**Search over pressure for a target density in Al2GaInO6 (R3)**

This section determines the pressure that gives Al2GaInO6 (R3) a density of 5.805 g/cm³, within 0.010 g/cm³, from PBEsol calculations in Quantum ESPRESSO. The available settings are limited to 0, 2.5, 5 and 7.5 GPa.

A first run at 0 GPa gives a value of 5.679 g/cm³. The current value is too low. Since pressure raises the density, the next run uses 5 GPa and gives 5.811 g/cm³. The search therefore ends after two runs, since the result falls within the tolerance. An interpolation between the runs places exactly 5.805 g/cm³ at about 4.77 GPa.